Sought: the biaxial strain in the (0001) plane that brings the minimum direct gap of WMoSe2S2 (P-6m2) to 1.05 eV, within 0.02 eV. Each run uses PBE+D3(BJ) in GPAW. The available settings are -0.75, 0, +0.75 and +1.5 %. No other setting can be run.

The search begins at 0 %, with a result of 1.17 eV. That is too high, and one run does not show which way to go, so a second run follows at +1.5 %. It gives 0.97 eV. A straight line through the last two runs reaches the target at about +0.90 %. The nearest available setting, +0.75 %, gives 1.06 eV. Since the result is within the tolerance, the search ends.